The question is at which pressure the mean nearest-neighbour distance of HfMoN2 (P-6m2) reaches 2.1952 Å, within 0.0010 Å. Calculations with LAK in VASP 6.6.1 provide the answer. Calculations are available only at 0, 3, 6, 9 and 12 GPa, so the search is confined to these settings.

A first run at 0 GPa produces 2.2211 Å. Because pressure usually brings the atoms closer together, a result that is too high points to the side of the range where 6 GPa lies, and the run at that setting gave 2.2077 Å.

From the last two runs, a linear estimate puts the target at roughly 11.6 GPa. The closest setting that can be used is 12 GPa, where the value is 2.1952 Å. That result falls within the tolerance, which brought the search to an end.